### Search among films with (100) faces for a given net spin moment per atom

Aim: find which of 11 films with (100) faces has a net spin moment per atom of 1.23 μB, within 0.05 μB. The net spin moment per atom is calculated with PBEsol in VASP 6.6.1, one candidate at a time.

Earlier calculations give the density of states near the Fermi level of each candidate. The table lists them.

```
candidate        crystal structure                     film  DOS within 0.2 eV of the Fermi level (states/eV per atom)
Fe2Ni5(100)                   C2/m                   15.0 Å                                                      1.115
CoCu4(100)                    C2/m                   11.0 Å                                                      0.820
FeMoSi2(100)                  P2_1                    9.3 Å                                                      0.846
FeNi2Pd(100)                I4/mmm                    3.6 Å                                                      1.192
CaMn2Ge2(100)               I4/mmm                    7.9 Å                                                      0.592
FeCo2Ni2(100)                    –  11 Å, Co at the surface                                                      1.177
CoNiAg4Sn2(100)                  –   9 Å, Co at the surface                                                      0.770
NiPd(100)                     C2/m                    8.5 Å                                                      1.629
TaCrO4(100)                   Cmmm                    9.7 Å                                                      0.410
MnFe5(100)                    C2/m                   13.6 Å                                                      1.149
VNi4Si2Ge(100)                   –    9 Å, V at the surface                                                      0.708
```

Earlier data on films with (100) faces: density of states near the Fermi level and net spin moment per atom mostly rise together. So a higher density of states near the Fermi level points to a larger net spin moment per atom. This guides the selection.

Run 1 is for CoCu4(100). It gives 0.29 μB.

The last result is too low, so the search moves to a higher density of states near the Fermi level. FeCo2Ni2(100) (1.177 states/eV per atom) gives 1.47 μB.

A straight line through the last two results puts the target at a density of states near the Fermi level of about 1.104 states/eV per atom. Closest among those left is Fe2Ni5(100) (1.115 states/eV per atom), which gives 1.20 μB.

This crystal is the one sought. The search ends.